Calculations with MACE-MPA-0, run in MACE, are used here to find which of 9 crystals that contain tin has a Young's modulus of 39.94 GPa, within a tolerance of 8.00 GPa, testing one candidate at a time.

For each of the candidates, the formation energy is known from previous calculations:

| candidate | formation energy (eV/atom) |
|---|---|
| SrTi2SnO6 (P4/mmm) | −2.82 |
| GeSnS2 (R-3m) | −0.29 |
| CdCu2SnSe2S2 (Fmm2) | −0.40 |
| Ta4PtSnC4 (P3m1) | 0.05 |
| Na2Sn5Bi (I4/mmm) | −0.12 |
| SrSnO3 (cubic perovskite) | −2.34 |
| Ni3Sn2Sb2 (C2/m) | −0.21 |
| Hf2GeSnO8 (Cmmm) | −2.71 |
| TiSnO4 (Cmmm) | −2.48 |

In earlier results for crystals that contain tin, the formation energy and the Young's modulus have mostly moved in opposite directions, so that a higher formation energy meant a lower Young's modulus. The search follows this trend.

First in line is Ni3Sn2Sb2, with a result of 108.12 GPa. To bring the value down toward the target, we take Ta4PtSnC4, with a higher formation energy of 0.05 eV/atom. Its result is 31.88 GPa. A straight line through the last two results puts the target at a formation energy of about 0.02 eV/atom. Of the candidates left, Na2Sn5Bi comes nearest (−0.12 eV/atom), and it gives 34.59 GPa. The value now falls within the accepted range around the target, so this is the crystal the search was after.